The task is to identify, among 15 crystals that contain titanium, one with a volume per atom of 10.81 Å³ within 0.70 Å³. Calculations with PBE in the unnamed code are carried out for one candidate at a time. Each candidate's mean atomic mass, known beforehand, is given in the following table.

```
candidate         structure  mean atomic mass (u)
Ti3WN4                Pm-3m                  47.9
Ti2W                   Fmmm                  93.2
TiCo                 P6/mmm                  53.4
TiSn2                I4/mmm                  95.1
TiAl2N3              P6_3mc                  24.0
Ti2C5                  C2/m                  22.3
TiW2N3                P-3m1                  76.3
ZrTi2N3               P-3m1                  38.2
Ti3W2                 P-3m1                 102.3
YTiTe3     cubic perovskite                 103.9
TiTl2              fluorite                 152.2
TiO2                  P-3m1                  26.6
TiC2                 I4/mmm                  24.0
TiGaSe3              P4/mmm                  70.9
Ti2W3                I4/mmm                 129.5
```

Among crystals that contain titanium, earlier results indicate that a higher mean atomic mass mostly goes with a larger volume per atom. The selection of candidates is guided accordingly. The first candidate is Ti2C5, whose volume per atom comes out as 10.08 Å³. The result lies below the target. Accordingly, TiO2 was selected, whose mean atomic mass of 26.6 u is higher. Its calculation yielded 13.57 Å³. The result lies above the target. Accordingly, TiAl2N3 was selected, whose mean atomic mass of 24.0 u is lower. Its calculation yielded 11.24 Å³. As this agrees with the target of 10.81 Å³, the crystal in question is the one sought, found after three runs.